This section identifies which of 8 crystals that contain lead has a band gap of 2.260 eV, within 0.090 eV. The band gap is calculated for one candidate at a time with optB86b-vdW in VASP 6.6.1. The crystal structures were relaxed beforehand with PBE+D3(BJ).

The following table gives the known mean atomic mass of every candidate.

| candidate | structure | mean atomic mass (u) |
|---|---|---|
| SiSnPb2Cl12 | C2 | 61.66 |
| SnPbCl6 | P312 | 67.33 |
| Sn3PbO4 | Amm2 | 78.42 |
| SnPbO2 | P4/nmm | 89.48 |
| GePbAs2 | R3m | 107.42 |
| PbBi4Te7 | P-3m1 | 161.36 |
| SiPbAs2 | R3m | 96.28 |
| SiPbCl6 | P312 | 56.00 |

Earlier calculations on crystals that contain lead indicate that mean atomic mass and band gap mostly move in opposite directions: a higher mean atomic mass usually accompanies a smaller band gap. The candidates are chosen accordingly.

The first candidate is SnPbO2, with a band gap of 0.610 eV. This is too low, so a crystal with a lower mean atomic mass is taken next: SiPbCl6, whose mean atomic mass is 56.00 u. It gives 3.268 eV. Following a straight line through the two most recent results leads to a mean atomic mass near 68.70 u. The next candidate is therefore SnPbCl6, at 67.33 u, giving 2.272 eV. This crystal thus meets the target of 2.260 eV within the tolerance and ends the search after three runs.